## Selecting from crystals of space group I4mm by density

With r2SCAN in VASP, the density of 9 crystals of space group I4mm is calculated in turn to find one within 0.20 g/cm³ of 6.20 g/cm³. The candidates and their known mean atomic mass are as follows:

```
candidate      mean atomic mass (u)
Hg2IF                           137
PdPt3SiGe3                      117
CuAgSn                           97
TiTaCu2Ag                        93
TaVS5                            56
Cu8SiGe3                         63
W3MoO12                          52
LaRuGe3                          92
Ba2SrCaTi4O12                    39
```

The choice is guided by earlier results for crystals of space group I4mm: where the mean atomic mass is higher, the density is mostly higher as well.

For Ba2SrCaTi4O12, the first candidate, the density is 5.29 g/cm³. That is too low, so a crystal with a higher mean atomic mass comes next: W3MoO12, with 52 u. It gives 6.21 g/cm³. That meets the target of 6.20 g/cm³, and the search stops after two runs.